Using PBEsol+D3 in SIESTA, we calculate the maximum zone-centre phonon frequency without LO shift of 12 crystals that contain antimony one by one until one reaches 570 cm⁻¹, within 7 cm⁻¹.

Each candidate's mean atomic mass is known from the start and appears in the following table.

| candidate | mean atomic mass (u) |
|---|---|
| BiSbTe3 (R3m) | 142.7 |
| CuSbN2 (I-42d) | 53.3 |
| GaIn2Sb3 (I-4m2) | 110.8 |
| Ga3SbAs2 (I-4m2) | 80.1 |
| GaSbTeSe2 (R3m) | 95.4 |
| InAlSb2 (R3m) | 96.3 |
| Al2SbAs (P3m1) | 62.7 |
| GaSb (wurtzite) | 95.7 |
| BiSbTeSe2 (R3m) | 123.3 |
| BiSbS3 (R3m) | 85.4 |
| InSbTeSe2 (R3m) | 104.4 |
| Al2BiSb (R3m) | 96.2 |

To choose among the candidates, we use what earlier results for crystals that contain antimony show: a higher mean atomic mass mostly comes with a lower maximum zone-centre phonon frequency without LO shift. We begin with Al2BiSb. Its maximum zone-centre phonon frequency without LO shift comes out as 323 cm⁻¹. That is too low, so the next candidate has a lower mean atomic mass: CuSbN2, with 53.3 u. It gives 568 cm⁻¹. That is within the tolerance of the target, and this crystal is the one we wanted.